## Target density for SrC2 (I4/mmm): search over strain along [110] under uniaxial stress

For SrC2 (I4/mmm), the strain along [110] under uniaxial stress giving a density of 3.31 g/cm³ within 0.01 g/cm³ is located by calculations with r2SCAN in the unnamed plane-wave code. Calculations are available only at the following settings: -3, -1.5, 0, +1.5 and +3 %.

Starting at 0 %, the calculation returns 3.24 g/cm³. It is known that stretching a crystal usually lowers its density. As the value was too low, the search moved to −3 %, and the result was 3.31 g/cm³. This meets the target within the tolerance. In total, two runs were needed.